At what share of Pd replaced by Pt does Li2Pd3SN8 (R-3m) reach a formation energy of 0.68 eV/atom, to within 0.01 eV/atom? To find out, we run r2SCAN calculations in the unnamed plane-wave code at several settings. You can choose from 0, 33.3, 66.7 and 100 %. Other settings cannot be run.

The first run, at 100 %, gives 0.65 eV/atom.

With the first run at the end of the range already too low, every remaining candidate lies on one side. The workflow picks 66.7 % and obtains 0.70 eV/atom.

Neither 66.7 % nor 100 % gives a result within the tolerance, although the target 0.68 eV/atom lies between them and no setting sits in between. We report 66.7 % as the closest, with 0.70 eV/atom. Drawing a straight line between the two results suggests the target would be reached near 80 %.